Question: at which thickness of a film with (110) faces does the mean nearest-neighbour distance of AlN (rock salt) reach 2.003 Å, within 0.003 Å? Calculations with MEAM in LAMMPS are used to find out. Calculations are limited to 5.7, 11.5, 17.2 and 22.9 Å.

Run 1, at 22.9 Å, yields 2.023 Å. First run used the outermost setting, and the value was too high. That leaves settings on one side only. Next: 11.5 Å, which gives 2.001 Å. Target reached, and the search ends after two runs.